I searched for the share of O replaced by N that gives SiO2 (Ima2) a gap between filled and empty levels of 0.593 eV, accepting a deviation of 0.030 eV. All runs used PBEsol with VASP. Runs are possible at 0, 4.17, 6.25 and 12.5 % and at no other settings.

At 4.17 %, the calculation gives 0.725 eV.

That is too high, and a single run does not show which way to go, so the next run was at 6.25 %. It gave 0.668 eV.

The direction was correct but the step too short, so I went on to 12.5 %, which gave 0.584 eV.

With the result inside the tolerance, the search stops at this point.